Among 13 crystals of space group I-4m2, I'm looking for one whose elastic constant C33 comes to 151.91 GPa, within 5.00 GPa. Method: PET-OMat-S in UPET 0.3.1, one candidate per run.

For each candidate, the volume per atom from earlier calculations is as follows.

```
candidate	volume per atom (Å³)
Mg5TeS4	25.088
Mn3SeS2	23.666
Ga3SbP2	23.717
CaCoNiSn2	20.658
GaIn2P3	24.491
NiCu2Ag	12.956
RbFeNiAs2	21.069
Li2NiCuO4	8.655
Mg4CdSe3S2	25.891
Zn3SeS2	21.297
NbGa2Ru	15.465
LaCoAgSi2	18.032
SrZnPdGe2	20.347
```

For crystals of space group I-4m2, previous results show the elastic constant C33 is mostly lower where the volume per atom is larger. We use this to pick the next candidate. Mg5TeS4 goes first and comes out at 60.06 GPa. Too low. Going to a smaller volume per atom, I picked NbGa2Ru (15.465 Å³), which gives 208.48 GPa. A linear estimate from the two most recent results suggests a volume per atom of approximately 19.133 Å³. The nearest remaining candidate is LaCoAgSi2, with 18.032 Å³, which yields 155.24 GPa. So this crystal is the one, and no further candidates need checking.